Here we have 10 crystals of space group R3m that contain nitrogen. We want one whose band gap is 1.43 eV, give or take 0.06 eV. The runs use r2SCAN in GPAW, one candidate at a time. We start from the mean atomic mass, which is known for all candidates:

\begin{tabular}{lr}
\hline
candidate & mean atomic mass (u) \\
\hline
AlBN2 & 16 \\
ZrSi3GeSnN8 & 34 \\
NaAsIN & 60 \\
HfTiCN & 63 \\
ZnCdIN & 80 \\
ZnGeN2 & 42 \\
ZnCuIN & 67 \\
Ca2AuN & 73 \\
CaZnIN & 62 \\
TiTaCN & 64 \\
\hline
\end{tabular}

Earlier results for crystals of space group R3m that contain nitrogen show a pattern. Those with a higher mean atomic mass mostly have a smaller band gap. We use this to choose the next candidate. We begin with NaAsIN and obtain 0.46 eV. Too low. We need a lower mean atomic mass, so we take ZrSi3GeSnN8 (34 u). It gives 1.41 eV. This is the crystal we want. It took two runs to find it.